We seek, among 9 crystals of space group R3, a crystal whose band gap equals 2.90 eV to within 0.10 eV, calculating the band gap of each candidate in turn with VASP 6.6.1 using HSEsol. Structural relaxation preceded the calculations and was performed with PBE.

Listed below is the known mean atomic mass of each candidate crystal.

```
candidate  mean atomic mass (u)
Ga7Sb3As4                  82.4
NaTiAgWO6                  45.9
LaTaPb2O6                  83.0
Ga7Sb3P4                   69.8
MgTi2CoO6                  27.5
ScIn3O6                    48.5
TiAg2WO6                   54.3
ScAl2BiO6                  40.4
AlB5N6                     13.8
```

Since earlier results for crystals of space group R3 show that those with a higher mean atomic mass mostly have a smaller band gap, the mean atomic mass of each candidate offered a guide to where its band gap would lie.

The first candidate is Ga7Sb3As4, whose band gap comes out as 0.60 eV.

The value lies below the target, which points to a candidate whose mean atomic mass is lower. For ScIn3O6, with 48.5 u, the result is 3.36 eV.

Drawing a straight line through the two most recent results places the target at a mean atomic mass of roughly 54.1 u, which leads to TiAg2WO6 (54.3 u) and a result of 3.00 eV.

As this result meets the target within the tolerance, this crystal is the one being looked for, and the search was complete after three runs.